Among 11 crystals that contain germanium, one with a Young's modulus of 132.94 GPa, within 8.00 GPa, is wanted. Calculations with BEEF-vdW in VASP 6.6.1 treat one candidate at a time. The volume per atom of each candidate has been calculated before. The table that follows reports these results.

```
candidate    structure  volume per atom (Å³)
RuGeO4            Cmmm                  10.5
CuPd2Ge        Heusler                  14.7
W2SiGe3           Amm2                  15.0
Ca6SiGeO2       P4/mmm                  21.4
Ca6SiGeO2        Fm-3m                  21.4
Ti4Pd3PtGe4      P-43m                  17.9
TiZn2GeO6           R3                  10.4
Ca3GeO           Pm-3m                  21.6
TaSi3Ge4         P-43m                  23.5
Fe2CoGe          F-43m                  11.7
Ti4PdPt3Ge4      P-43m                  18.0
```

Among crystals that contain germanium, a larger volume per atom has in earlier results mostly gone together with a lower Young's modulus. The search draws on this tendency. We begin with Ca6SiGeO2 (P4/mmm), which gives 113.87 GPa. Too low a result points to a crystal with a smaller volume per atom. The choice is Ti4PdPt3Ge4, with 18.0 Å³. It yields 135.42 GPa. This lies within the tolerance. This crystal is the one that was sought.